**Screening of crystals of space group C2/m for a set volume per atom**

PBE+D3(BJ) calculations in the unnamed code are run one candidate at a time to find which of 14 crystals of space group C2/m has a volume per atom of 16.3 Å³, within 0.8 Å³. Known values of mean atomic mass for all candidates are as follows.

| candidate | mean atomic mass (u) |
|---|---|
| Ga4GeTe8 | 105.56 |
| GeSnF8 | 34.33 |
| Ga4GeS8 | 46.77 |
| BiSbS3 | 85.38 |
| Te | 127.60 |
| NiPS3 | 37.17 |
| Ga4GeO8 | 36.89 |
| PtSnSe2S2 | 89.31 |
| InS | 73.44 |
| HfPtS4 | 83.64 |
| Ga4GeSe8 | 75.64 |
| MgCdH4O4 | 20.47 |
| Cr2MoS6 | 43.59 |
| ZrHfSe4 | 97.60 |

For crystals of space group C2/m, earlier results indicate that the volume per atom is mostly larger where the mean atomic mass is higher, which informs the choice of candidate.

The first candidate is Ga4GeTe8, with a volume per atom of 33.4 Å³.

GeSnF8 follows, as its mean atomic mass of 34.33 u is lower and the last result was too high. The result is 13.4 Å³.

A straight line through the last two results puts the target at a mean atomic mass of about 44.66 u. Of those left, Cr2MoS6 comes nearest (43.59 u), and it gives 16.1 Å³.

Here the result falls within the tolerance, identifying this crystal as the one looked for.